Which of these 13 crystals that contain cobalt has a shear modulus of 61 GPa, to within 2 GPa? We work through them one at a time with PET-OMat-S in UPET 0.3.1.

From earlier calculations we already know the volume per atom of every candidate. Here they are:

```
candidate         structure  volume per atom (Å³)
CoPt3Si4                 Pm                  14.4
NaLiCo2O4              C2/m                   9.0
Al4CoNi2Ir             Pmmm                  12.4
Co3GeSnS2              R-3m                  14.8
Fe2Co2Ni2PdPt          Pmmm                  12.3
ZrV2Co2              I4/mmm                  14.8
Mn2CoRuGe2            P-6m2                  13.2
CoPdPt                 Imm2                  14.1
VCoSi          half-Heusler                  13.3
Y3Hf3CoHg2             Amm2                  23.7
TiTa3Co8               P3m1                  12.5
LiFe3Co3Ge4             R3m                  12.6
MnFe2CoNi8             Pmm2                  11.1
```

To pick candidates we lean on earlier results for crystals that contain cobalt: those with a larger volume per atom mostly have a lower shear modulus. We start with LiFe3Co3Ge4, which gives 69 GPa. That is too high, so next we take a crystal with a larger volume per atom: CoPdPt, whose volume per atom is 14.1 Å³. It gives 74 GPa. With CoPdPt we went further from the target instead of closer. The volume per atom clearly does not decide everything, but we continue. To bring the value down we choose a larger volume per atom: Co3GeSnS2 has 14.8 Å³ and gives 61 GPa. The result lies within the tolerance, so this crystal is the one we wanted.